# The pressure that gives Sn2Se3S (P3m1) a chosen density

At which pressure does the density of Sn2Se3S (P3m1) reach 6.34 g/cm³? A deviation of 0.04 g/cm³ is allowed. The runs use PBE+D3(BJ) in CP2K 2026.2. The settings at which a calculation may be performed are restricted to 0, 1.5, 3, 4.5 and 6 GPa.

The first result is 5.62 g/cm³. It comes from the run at 0 GPa. So far the result was too low. It is known that pressure raises the density. That pointed to 3 GPa as the next setting. The run gave 6.04 g/cm³. Draw a straight line through the last two results. It meets the target near 5.1 GPa. The closest setting is 4.5 GPa, which gives 6.19 g/cm³. A linear estimate from the last two runs points to about 6.0 GPa. The run at 6 GPa is the nearest possible. Its value is 6.33 g/cm³. The target is met within the tolerance. That ends the search after four runs.